Calculations with HLE17 in VASP 6.6.1 are used to find which of 8 crystals of four elements reaches an effective electron mass of 0.12 mₑ, within 0.01 mₑ. We go through the candidates one by one. The atomic positions and cell shapes had already been relaxed with HSE06. The present calculations start from those structures. We start from values found in earlier calculations. The following table gives the minimum direct gap for each candidate.

```
candidate   structure  minimum direct gap (eV)
Al2Cu2SeS3         C2                     2.57
SrAgBiSe3      P2_1/m                     1.38
AlGaAu2Se4        I-4                     0.53
AlGaCu2Se4        I-4                     1.34
GaCdSbSe          R3m                     0.43
Al2Au2SeS3         C2                     2.26
Mg2ZnCdTe4         Cm                     2.12
AlCdSbSe          R3m                     1.17
```

For crystals of four elements, earlier results suggest a pattern. Where the minimum direct gap is larger, the effective electron mass is mostly larger as well. We let this guide the search. We begin with AlGaCu2Se4. Its effective electron mass comes out as 0.17 mₑ. That is too high, so next we pick a crystal with a smaller minimum direct gap: AlCdSbSe, at 1.17 eV. It gives 0.13 mₑ. The result lies within the tolerance, so we have found the crystal we wanted after two runs.